### Finding the strain along the line at right angles to a shortest lattice vector under uniaxial stress at which In6TeSe4S (single layer) reaches a target minimum direct gap

Which strain along the line at right angles to a shortest lattice vector under uniaxial stress gives In6TeSe4S (single layer) a minimum direct gap of 1.929 eV? We accept results within 0.010 eV. The calculations use GPAW with HSE06@PBE. The atomic positions and cells had been relaxed with r2SCAN before these runs. The available settings are 0, +0.8, +1.6 and +3.2 %. Runs at any other setting are not possible.

The first run, at 0 %, gives 2.171 eV. The first setting lies at the end of the range. Its value is too high. So the search continues on the one side that is left, with +0.8 %. This gives 2.113 eV.

A straight line through the last two runs reaches the target at about +3.34 %. The nearest available setting is +3.2 %. It gives 1.923 eV. This is close enough to 1.929 eV. The search ends after three runs.